We want to find the biaxial strain in the (100) plane at which InCuW2O8 (C2/c) has a mean nearest-neighbour distance of 1.890 Å, give or take 0.001 Å. The runs use PET-OMAD-S in UPET. Calculations are possible at -2.4, -1.2, 0, +1.2 and +2.4 %, and at no other settings.

At 0 %, the first calculation comes out at 1.896 Å. Running -1.2 % next gives 1.893 Å. This setting was chosen because the value was too high and stretching a crystal usually moves its atoms apart. Drawing a straight line through the last two points puts the target near -2.4 %. We run at -2.4 %, the closest setting we can use, and get 1.890 Å. This is within the tolerance of the target, so the search stops here.